Which of 9 crystals that contain arsenic reaches a band gap of 0.8 eV within 0.1 eV? We answer this by calculating each candidate in turn with r2SCAN in VASP. A relaxation with PBEsol precedes these calculations and fixes the structures. For every candidate, we know the mean atomic mass in advance, as the table shows.

```
candidate	structure	mean atomic mass (u)
YCuAs2	P4/nmm	76
Al3As2P	P3m1	44
AlBSbAs	R3m	59
NaLaMg4As4	P2/m	56
CuAg2AsSe4	I-4	84
AlGaIn2As4	R3m	78
AlBAsN	Cm	32
Al4Ga2Sb3As3	Cm	70
SrPd2As2	Fmmm	90
```

Earlier work on crystals that contain arsenic shows the band gap mostly falling as the mean atomic mass rises, so candidates with a higher mean atomic mass are expected to have a smaller band gap.

1. The first candidate is SrPd2As2, and its band gap comes out as 0.0 eV.
2. Since the value lies below the target, we choose a lower mean atomic mass and calculate Al4Ga2Sb3As3 (70 u), which gives 0.8 eV.

That matches the target of 0.8 eV, and the search stops after two runs.